The volume per atom of GaIn3Se2S2 (P3m1) is to be brought to 26.7 Å³ (tolerance 0.1 Å³) by varying the biaxial strain in the (0001) plane. Each run uses PBE+D3(BJ) in VASP. Only the following settings are open for runs: -1.5, 0, +1.5 and +3 %.

Run 1, at +3 %, gives 27.6 Å³. Value too high at this point. Because stretching a crystal usually gives it more volume, the correction points toward +1.5 %. Run at +1.5 %: 27.1 Å³. A linear estimate gives about +0.3 %. Run at 0 %, nearest possible: 26.6 Å³. The target was 26.7 Å³, and this result is within tolerance. Done.

All runs described above are listed below in the order they were made.

| strain (%) | volume per atom (Å³) |
|---|---|
| 3 | 27.6 |
| 1.5 | 27.1 |
| 0 | 26.6 |